Among 11 crystals that contain yttrium, which has a formation energy of -0.850 eV/atom, within 0.070 eV/atom? To find out, we calculated the formation energy of one candidate at a time with LDA in SIESTA.

The following table lists the mean nearest-neighbour distance of each candidate, taken from earlier calculations.

| candidate | mean nearest-neighbour distance (Å) |
|---|---|
| Y2Pt2SiTe (R3m) | 2.680 |
| YSc2GaN4 (P1) | 2.135 |
| YIn3N4 (Cmmm) | 2.315 |
| YTaO4 (P2/c) | 1.962 |
| YRh5 (P6/mmm) | 2.634 |
| YSc3N (Pm-3m) | 2.452 |
| YScN2 (P4/mmm) | 2.322 |
| YAl2GaN4 (C2/m) | 2.044 |
| YAlAs2 (P4/mmm) | 2.759 |
| YScIn2N4 (Pmm2) | 2.279 |
| YAl5N6 (R32) | 1.917 |

Earlier results for crystals that contain yttrium show that those with a larger mean nearest-neighbour distance mostly have a higher formation energy. We use this to guide the choice of candidates. A first calculation for YRh5 gives -0.261 eV/atom. This is above the target, so we turned to YScN2, whose mean nearest-neighbour distance of 2.322 Å is smaller. Its result is -2.394 eV/atom. The linear estimate based on the last two results is a mean nearest-neighbour distance of about 2.548 Å. We therefore calculated YSc3N, whose mean nearest-neighbour distance of 2.452 Å is the closest among those left, and obtained -0.834 eV/atom. This crystal satisfies the target of -0.850 eV/atom, which ends the search.